### Screening crystals of space group Pm-3 that contain platinum for a target formation energy

To find a formation energy of -0.3372 eV/atom within 0.0100 eV/atom among 12 crystals of space group Pm-3 that contain platinum, we calculated the candidates one at a time with PET-OMAD-S in UPET. Earlier calculations have already provided the mean nearest-neighbour distance for all candidates. They are:

```
candidate  mean nearest-neighbour distance (Å)
AlPtMo6                                   2.50
Nb6AuPt                                   2.63
CuPtMo6                                   2.48
Ta6GaPt                                   2.63
TiPtMo6                                   2.53
PtMo6Si                                   2.47
PtRhMo6                                   2.54
AlPtW6                                    2.53
PtIrMo6                                   2.54
Nb6GaPt                                   2.63
Nb6AlPt                                   2.64
AgPtMo6                                   2.56
```

In earlier results for crystals of space group Pm-3 that contain platinum, the ones with a larger mean nearest-neighbour distance have mostly had a lower formation energy. We use this to pick the next candidate.

The search begins with PtMo6Si, at -0.2817 eV/atom.

Too high. We move to a larger mean nearest-neighbour distance and try CuPtMo6 (2.48 Å), which gives -0.0107 eV/atom.

CuPtMo6 didn't behave as the rule of thumb suggests, and the result drifted from the target. Other factors besides the mean nearest-neighbour distance matter here, and we keep going. Since that is too high, we pick Nb6AuPt, whose mean nearest-neighbour distance is larger at 2.63 Å. Its result is -0.2876 eV/atom.

That is too high, so next comes a crystal with a larger mean nearest-neighbour distance: Nb6AlPt, at 2.64 Å. It gives -0.3285 eV/atom.

This is the crystal the search was after, found after four runs.